We sought the pressure at which the lattice parameter b of VPt (Pmma) reaches 2.69 Å, within 0.01 Å, using MEAM calculations in LAMMPS. Within this study, runs can be made at 0, 2.5, 5 and 10 GPa and at no other setting.

Starting from 5 GPa, we obtain 2.71 Å.

At this stage the result was too high. It is known that pressure usually shortens the lattice parameters, so 10 GPa was chosen next, giving 2.69 Å.

This lies within the tolerance, and the search for 2.69 Å ended after two runs.